ZrTiSi2 (Pmc2_1): choosing the biaxial strain in the (001) plane to obtain a given mean nearest-neighbour distance

The question is at which biaxial strain in the (001) plane the mean nearest-neighbour distance of ZrTiSi2 (Pmc2_1) reaches 2.535 Å, to within 0.004 Å. Calculations with SevenNet 0.13.0 at the SevenNet-l3i5 level are used to answer it. Calculations are, however, available only at -2.4, -1.2, 0, +1.2 and +2.4 %, so the answer must be drawn from these settings alone.

The first run, at 0 %, gives 2.556 Å.

It is known that stretching a crystal usually moves its atoms apart. As the result obtained so far is too high, the search moves accordingly to −1.2 %, where the value is 2.534 Å.

As this is within the tolerance of the target, the search is complete, having required two runs in all.